Here we search among 12 crystals of three elements for one with a density of 8.1 g/cm³, within 0.3 g/cm³. Each candidate is calculated in turn with PBE in VASP 6.6.1.

The mean atomic mass of each candidate is already known and is listed below.

| candidate | structure | mean atomic mass (u) |
|---|---|---|
| YNiCu | Imma | 70.38 |
| Hf2VN3 | I4/mmm | 74.99 |
| MnNi2Pt | Pmmm | 91.85 |
| Pb2Sb2O7 | Fd-3m | 69.99 |
| Li12Ag3Hg | Pm-3m | 37.97 |
| CaLi2Ag3 | P-3m1 | 62.93 |
| In2TeC | R3m | 92.31 |
| K3Na2Br5 | I4/mmm | 56.28 |
| Zr4CoHg | I422 | 104.07 |
| CsGeI3 | cubic perovskite | 117.25 |
| SiGe3O8 | P2/m | 31.16 |
| Li3Ti2Zn3 | P4mm | 39.09 |

Within crystals of three elements, earlier results show the mean atomic masses and densities mostly rising together, with a higher mean atomic mass usually meaning a higher density. This is what guides our choice.

Starting with CaLi2Ag3, we get 5.2 g/cm³. That is too low, so next comes a crystal with a higher mean atomic mass: MnNi2Pt, whose mean atomic mass is 91.85 u. It gives 11.9 g/cm³. Going by a linear estimate through the last two results, the target lies at a mean atomic mass near 75.45 u. Among the remaining crystals, Hf2VN3 is closest with 74.99 u, and it gives 11.3 g/cm³. The result is above the target, so we pick a crystal with a lower mean atomic mass. Pb2Sb2O7, at 69.99 u, gives 8.0 g/cm³. So this is the crystal in question, and no further candidates need to be checked.